Finding the biaxial strain in the (0001) plane that gives MnGeO3 (R3c) a desired density

The question addressed here is at which biaxial strain in the (0001) plane the density of MnGeO3 (R3c) reaches 5.873 g/cm³, within 0.010 g/cm³, and it is answered by PBE calculations in VASP 6.6.1. Calculations are available only at -3.6, -2.4, -1.2 and 0 %, so the answer can be given only in terms of these settings.

A first calculation at 0 % gives a value of 5.630 g/cm³. The value obtained so far is too low, and since stretching a crystal usually lowers its density, the next run was placed at −2.4 %, which gave 5.792 g/cm³. A straight line through the last two runs reaches the target at about −3.6 %. The nearest available setting is −3.6 %, which gives 5.869 g/cm³. This lies within the tolerance of the target, and the search therefore ends here.